Finding the biaxial strain in the (0001) plane that gives TiSiC2 (P3m1) a target minimum optical phonon frequency

This page tracks a search for the biaxial strain in the (0001) plane that brings the minimum optical phonon frequency of TiSiC2 (P3m1) to 168 cm⁻¹ within 2 cm⁻¹, with each run done in UPET at the PET-OMat-S level. Runs are only possible at the following settings: -2, -1, 0, +1 and +2 %.

At 0 %, the first calculation yields 192 cm⁻¹.

Because the result is too high and the trend is not yet known, a second calculation follows at +1 %, with 196 cm⁻¹.

That was the wrong direction. Going back to the other side, at -1 %, gives 180 cm⁻¹.

Drawing a straight line through the last two results puts the target near -2.5 %, so we run at -2 %, the closest setting available, and get 169 cm⁻¹.

With that, the result sits within the tolerance of the target, and the search closes after four runs.